The aim is a mean nearest-neighbour distance of 2.619 Å for Ga2Ge2Se5 (P-3m1), within 0.003 Å, and the pressure needed for it is determined by calculation (rev-vdW-DF2, CP2K). Calculations can be carried out only at the following settings: 0, 2, 4 and 6 GPa.

A first run was made at 0 GPa, giving 2.678 Å.

With the value so far being too high, the search is moved towards 2 GPa, because pressure usually brings the atoms closer together. This run gives 2.657 Å.

According to a straight line through the last two points, the target lies at about 5.6 GPa. A run at the nearest setting, 6 GPa, yielded 2.621 Å.

The tolerance is met, so the search is ended here.

For reference, the runs are tabulated below in the sequence in which they were performed.

```
pressure (GPa),mean nearest-neighbour distance (Å)
0,2.678
2,2.657
6,2.621
```